## GaAlP2 (P3m1): finding the strain along [0001] under uniaxial stress that gives the wanted elastic constant C12

For GaAlP2 (P3m1), which strain along [0001] under uniaxial stress gives an elastic constant C12 of 57.1 GPa? A result within 0.4 GPa counts. We find out with PBEsol in Quantum ESPRESSO 7.5. Only a fixed set of settings can be run: -2, -1, 0, +1 and +2 %.

At +2 %, the first run gives 53.1 GPa. The first run sat at one end of the settings, and the value was too low. There is nowhere to go but the other way. So the next run uses 0 %, which gives 57.1 GPa. The search ends here, after two runs, since this result meets the target within the tolerance.